## Determination of the share of Ga replaced by Al at which GaInN2 (Cm) attains a specified band gap

At which share of Ga replaced by Al does the band gap of GaInN2 (Cm) come to 1.26 eV, to within 0.06 eV? This is answered here by r2SCAN calculations using VASP. Structural relaxation was carried out in advance with PBEsol. Calculations are available only at the settings 0, 33.3, 66.7 and 100 %.

A first calculation is made at 0 %, with the result 0.82 eV. At the outermost setting used in the first run, the value came out too low, which leaves only the settings on one side. Of these, 66.7 % is taken next and gives 1.39 eV. The results at 0 % and 66.7 % bracket the target. The next run, at 33.3 %, yields 1.07 eV. No available setting gives a result within the tolerance. The target of 1.26 eV lies between the results for 33.3 % and 66.7 %, which are neighbouring settings, but neither result is close enough. The closest is obtained at 66.7 %, with 1.39 eV. A straight line between the two results reaches the target at about 53 %.